**Matching a desired volume per atom within a set of crystals that contain zinc**

Our question is which of 11 crystals that contain zinc has a volume per atom equal to 15.22 Å³, within a tolerance of 0.70 Å³. We answer it by calculating one candidate at a time, with rev-vdW-DF2 in VASP 6.6.1. The table below gives the mean atomic mass of each candidate, which is known in advance.

| candidate | structure | mean atomic mass (u) |
|---|---|---|
| Zn2GePbO4 | P4mm | 59.32 |
| MgZn3O4 | Cm | 35.56 |
| Zn2In2S5 | R3m | 57.86 |
| ZnPbSe2 | P-6m2 | 107.63 |
| TiZn2 | cubic Laves | 59.54 |
| ZnCdBr4 | P2/m | 82.90 |
| ZnSn3O4 | R3m | 60.69 |
| ZnSnO2 | Cm | 54.02 |
| ZnCd2Sn3O6 | P4mm | 61.86 |
| MgZn3I8 | P-3m1 | 102.97 |
| Mg2Zn2Te2SeS | P4mm | 68.20 |

Among crystals that contain zinc, a higher mean atomic mass has mostly gone together with a larger volume per atom in earlier results. This helps us decide which candidate to try next.

To begin with, we calculate MgZn3O4 and find a volume per atom of 12.17 Å³.

Because this is too low, the next run is for ZnSnO2, a crystal with a higher mean atomic mass (54.02 u). It yields 14.64 Å³.

This is the crystal we were looking for, and the search ends here after two runs.